This record follows a search through 13 crystals of two elements for an effective hole mass of 0.322 mₑ, within 0.030 mₑ. Each candidate is calculated in turn with r2SCAN, using VASP 6.6.1. The structures used here are not relaxed with the same method. They were relaxed earlier with PBEsol. The minimum direct gap of each candidate is known from earlier calculations and is listed below.

| candidate | structure | minimum direct gap (eV) |
|---|---|---|
| Si3Ge7 | R3m | 0.874 |
| PdAs2 | C2/c | 0.658 |
| ZnSe | wurtzite | 2.007 |
| RbH | rock salt | 3.297 |
| Al4C3 | R-3m | 2.380 |
| BN | zinc blende | 9.558 |
| MgSe | wurtzite | 3.349 |
| Sc2O3 | R3m | 4.090 |
| Sc2O3 | P-3m1 | 4.485 |
| Y2O3 | P-3m1 | 5.307 |
| Si3Ge5 | P-43m | 0.736 |
| SiO2 | Fddd | 6.308 |
| Si3Ge7 | Imm2 | 1.087 |

We rely on a trend seen in earlier results for crystals of two elements. Those with a larger minimum direct gap mostly have a larger effective hole mass.

The first candidate is BN, whose effective hole mass comes out at 0.502 mₑ.

The value is too high, which points to a smaller minimum direct gap. The next choice, SiO2 at 6.308 eV, yields 2.416 mₑ.

The result for SiO2 moved away from the target, against the rule of thumb, so the minimum direct gap is not all that counts. The search continues. Since the result exceeds the target, the next choice is PdAs2, whose minimum direct gap of 0.658 eV is smaller. It yields 0.231 mₑ.

A linear estimate from the last two results points to a minimum direct gap of about 0.893 eV. The closest candidate left is Si3Ge7 (R3m), at 0.874 eV. It gives 0.121 mₑ.

This did not go as the rule of thumb suggested: Si3Ge7 (R3m) is further from the target. The minimum direct gap is only part of the picture, so we continue. Since the value falls short of the target, ZnSe was taken next because of its larger minimum direct gap of 2.007 eV. The result is 0.335 mₑ.

The search therefore ends with this crystal.